Screening titanium-doped crystals that contain carbon by substitution energy

This search goes through 11 titanium-doped crystals that contain carbon one at a time, calculating the substitution energy with MACE-MPA-0 in MACE, until one reaches -0.269 eV within 0.060 eV. Previous calculations provide the distance to the site's neighbours for every candidate, listed below.

```
candidate  crystal structure                      defect  mean distance to neighbours (Å)
ZrHf2CN2              I4/mmm  Ti-doped, cell of 30 atoms                           2.2327
Hf2CN                  P-3m1  Ti-doped, cell of 36 atoms                           2.2656
Nb2C               CdI2 type  Ti-doped, cell of 27 atoms                           2.1628
HfC                rock salt  Ti-doped, cell of 32 atoms                           2.2831
Ta4NbC5                 C2/m  Ti-doped, cell of 30 atoms                           2.2154
HfNbCN                   R3m  Ti-doped, cell of 28 atoms                           2.2154
Sc4C3                  I-43d  Ti-doped, cell of 56 atoms                           2.1063
TaVC2                   R-3m  Ti-doped, cell of 28 atoms                           2.1780
TaC                  WC type  Ti-doped, cell of 36 atoms                           2.2651
HfNb3C4                 R-3m  Ti-doped, cell of 32 atoms                           2.2422
TaNbCN                   R3m  Ti-doped, cell of 28 atoms                           2.2108
```

The choice is guided by earlier results for titanium-doped crystals that contain carbon: in these, a larger distance to the site's neighbours usually comes with a higher substitution energy. The search starts with Ti-doped HfNbCN, giving 0.295 eV. The result is above the target, so we moved to Ti-doped Nb2C, whose distance to the site's neighbours is smaller at 2.1628 Å. It gives -0.309 eV. That identifies the crystal sought, and no further candidates are needed.